Target density for Sc3Zn2AlO8 (R-3m): search over the biaxial strain in the (0001) plane

This section finds the biaxial strain in the (0001) plane that gives Sc3Zn2AlO8 (R-3m) a density of 4.32 g/cm³. The tolerance is 0.01 g/cm³. Rigid-ion Morse calculations in LAMMPS are used. Only the settings -1, 0, +1 and +2 % can be used.

First run: 0 %, giving 4.43 g/cm³.

The last result is too high, and stretching a crystal usually lowers its density. The next setting is +1 %. It yields 4.37 g/cm³.

Drawing a straight line through the last two results gives about +1.8 %. At +2 %, the nearest setting, the result is 4.32 g/cm³.

The target is met within the tolerance, and the search is complete.

The full list of runs is given below, in run order.

```
strain (%)  density (g/cm³)
0                      4.43
1                      4.37
2                      4.32
```